**Finding the biaxial strain in the (11-20) plane that gives Y2NiRu3 (R-3m) a target mean nearest-neighbour distance**

Question: at which biaxial strain in the (11-20) plane does the mean nearest-neighbour distance of Y2NiRu3 (R-3m) reach 2.733 Å, within 0.002 Å? We answer it with calculations using PET-OMAD-S in UPET. The available settings are 0, +1, +2 and +3 %. There are no runs at any other setting.

The first calculation, at 0 %, yields 2.749 Å.

We started at one end of the settings and landed too high. So the search continues on the only side left, with +1 %, giving 2.733 Å. That is close enough to 2.733 Å, within the tolerance, so the search ends after two runs.